We look for the share of Al replaced by Ga that brings the film height of Al2SeS (single layer) to 4.775 Å, within 0.005 Å, using PBE calculations in the unnamed code. Only the settings 0, 33.3, 50, 83.3 and 100 % are available for calculation.

We start at 50 % and obtain 4.747 Å. The value falls short, but a single point gives no direction. A second run at 83.3 % yields 4.738 Å. The result moved away from the target, so we go the other way, to 33.3 %, which returns 4.775 Å. This one is within the tolerance, and the search finishes.